**Target effective electron mass among crystals that contain zinc**

Task: find which of 10 crystals that contain zinc has an effective electron mass of 0.31 mₑ, within 0.01 mₑ. The effective electron mass is calculated for one candidate at a time with WC in SIESTA.

Each candidate's band gap, as obtained in earlier calculations, is given here.

| candidate | structure | band gap (eV) |
|---|---|---|
| ZnCd2HgS4 | P1 | 0.99 |
| Zn3CdO4 | Amm2 | 0.40 |
| CaZnO2 | Pmmn | 2.58 |
| ZnAu2SiS4 | I-4 | 0.74 |
| MgZn2SeS2 | I-4m2 | 2.04 |
| MgZn2CdTe3Se | Pm | 1.01 |
| Mg2ZnCdSe4 | P-42m | 1.64 |
| Mg2Zn5CdO8 | Pm | 1.01 |
| MgZnSe2 | Pmn2_1 | 1.89 |
| Zn3CdHgS5 | R3m | 0.82 |

Among crystals that contain zinc, earlier results show that a larger band gap mostly goes with a larger effective electron mass. This guides the choice of candidates.

Run 1: Mg2ZnCdSe4, giving 0.13 mₑ. The result lies below the target, so the search moves to a larger band gap. CaZnO2, at 2.58 eV, gives 0.31 mₑ. The crystal therefore meets the target 0.31 mₑ, which completes the search.